A search over share of W replaced by Mo for a chosen density of WO3 (P6/mmm)

The aim was to find the share of W replaced by Mo at which the density of WO3 (P6/mmm) reached 4.31 g/cm³, within 0.20 g/cm³. This was done with PBEsol calculations in VASP. Runs were possible at 0, 33.3, 66.7 and 100 % and at no intermediate or further settings.

The first value obtained, at 0 %, was 6.38 g/cm³.

At the outermost setting the value was too high. This left the settings on one side only, and of these 33.3 % was taken next. It gave 5.60 g/cm³.

A linear estimate from the last two runs put the target at about 88 %, so the next run was made at the nearest available setting, 100 %. It gave 4.01 g/cm³.

The runs at 33.3 % and 100 % lay on either side of the target, so 66.7 % was tried next. The result was 4.81 g/cm³.

Although the target of 4.31 g/cm³ fell between the results for the neighbouring settings 66.7 % and 100 %, both missed it by more than the tolerance. The best of them was 100 %, which gave 4.01 g/cm³. A linear estimate put the target at about 88 %.